### Finding a target volume per atom among crystals of four elements

Among 10 crystals of four elements, I searched for one with a volume per atom within 0.4 Å³ of 18.9 Å³, calculating the candidates one at a time with MACE-MPA-0 in MACE 0.3.16.

The known mean atomic mass of the candidates is as follows.

```json
[
  {"candidate": "Mg2SiGeO6", "structure": "Cc", "mean atomic mass (u)": 25},
  {"candidate": "Sc2GaInN4", "structure": "P2/m", "mean atomic mass (u)": 41},
  {"candidate": "Zr2Rh2BiSb", "structure": "R3m", "mean atomic mass (u)": 120},
  {"candidate": "Ga4SbAsP2", "structure": "Cm", "mean atomic mass (u)": 67},
  {"candidate": "Li2Mg2AsP", "structure": "P-4m2", "mean atomic mass (u)": 28},
  {"candidate": "KSn2BiO6", "structure": "C2/m", "mean atomic mass (u)": 58},
  {"candidate": "La4Al3GaO12", "structure": "R-3", "mean atomic mass (u)": 45},
  {"candidate": "EuBi2BrO4", "structure": "P4/mmm", "mean atomic mass (u)": 89},
  {"candidate": "Li3PdRu3O8", "structure": "R-3m", "mean atomic mass (u)": 37},
  {"candidate": "Sr2TiTaO6", "structure": "Fm-3m", "mean atomic mass (u)": 50}
]
```

I relied on a trend seen in earlier results for crystals of four elements: where the mean atomic mass is higher, the volume per atom is mostly larger as well.

I started with Zr2Rh2BiSb, which gives 21.6 Å³. Since the result is too high, the next candidate has a lower mean atomic mass. I chose Ga4SbAsP2 (67 u), which gives 23.6 Å³. The result for Ga4SbAsP2 moved away from the target, against the rule of thumb, so the mean atomic mass is not all that counts. I continue the search. Since the result is too high, the next candidate has a lower mean atomic mass. I chose Li3PdRu3O8 (37 u), which gives 10.6 Å³. A straight line through the last two results puts the target at a mean atomic mass of about 56 u. Of the remaining candidates, KSn2BiO6 comes closest (58 u), and it gives 18.6 Å³. This is the crystal sought, with a value that matches 18.9 Å³ within the tolerance.